The question addressed here is at which pressure the mean nearest-neighbour distance of SrCaTi2O6 (I-42m) reaches 2.072 Å, within 0.001 Å, and calculations with LAMMPS at the rigid-ion Morse level are used to answer it. Calculations are available only at 0, 2, 4 and 6 GPa, so the answer has to be drawn from these settings.

The search begins at 0 GPa, where the result is 2.079 Å. The result so far was too high, and since pressure usually brings the atoms closer together, the next run used 4 GPa, which gave 2.064 Å. On a linear estimate the target lies at about 1.9 GPa, and at 2 GPa, the nearest setting available, one obtains 2.072 Å. As this result falls within the tolerance around the target of 2.072 Å, the search stopped at this point.